Selecting from crystals of 5 elements by effective hole mass

We look for a crystal with an effective hole mass of 0.487 mₑ within 0.050 mₑ among 10 crystals of 5 elements. Each candidate gets its own RPBE calculation in SIESTA. Earlier calculations supply the band gap for all candidates. We list them in the table below.

| candidate | structure | band gap (eV) |
|---|---|---|
| ZnCd3Sn2Se5S | P3m1 | 0.564 |
| LiZrHfBiO6 | I-4 | 2.035 |
| ZnBe2Cd3Se5S | P3m1 | 0.814 |
| Sr3ZrHfTiO9 | Amm2 | 2.488 |
| BaSrHfTiO6 | F-43m | 2.366 |
| Cd3Pb3Te3SeS2 | Cm | 0.396 |
| ZnBe3TeSe2S | Cm | 1.865 |
| LiYZrHfO6 | I-4 | 3.858 |
| Cd3Pb3Te3Se2S | Cm | 0.346 |
| LiScZrHfO6 | I-4 | 2.987 |

Among crystals of 5 elements, a larger band gap mostly goes with a larger effective hole mass, according to earlier results. This guides our choice of candidates. First we compute Sr3ZrHfTiO9 and find an effective hole mass of 1.500 mₑ. The result exceeds the target. Next comes Cd3Pb3Te3Se2S, whose band gap is smaller at 0.346 eV, and it yields 0.473 mₑ. With this the target 0.487 mₑ is reached, and this crystal is our answer. The search uses two runs.